# Adjusting biaxial strain in the (100) plane to reach a set density for CuAu2Sn3 (C2/m)

At which biaxial strain in the (100) plane does the density of CuAu2Sn3 (C2/m) reach 10.81 g/cm³, within 0.02 g/cm³? This is answered with PBEsol calculations in VASP 6.6.1. Calculations can be carried out only at the following settings: -3.6, -2.4, -1.2 and 0 %.

A first run at 0 % yields 10.68 g/cm³. Physically, stretching a crystal usually lowers its density. The value so far being too low, the next run uses -2.4 % and produces 10.94 g/cm³. From a linear estimate through the last two runs, the target lies near -1.2 %. The run at -1.2 %, the closest available, gives 10.81 g/cm³. This is within the tolerance of the target, and the search ends.